The aim is the share of Ti replaced by Sn at which HfTi3O8 (Immm) has a lattice parameter c of 6.7133 Å (tolerance 0.0200 Å). Runs were done with PBE in Quantum ESPRESSO. Only 0, 33.3, 66.7 and 100 % can be run, and nothing in between.

A first run at 33.3 % yields 6.7431 Å.

Too high. With a single point the direction is unknown, so a second run at 0 %: 6.6631 Å.

The target of 6.7133 Å falls between the results for 0 % and 33.3 %, which are adjacent settings, and both miss it by more than the tolerance. Best available: 33.3 %, giving 6.7431 Å. A straight line between the two reaches the target near 21 %.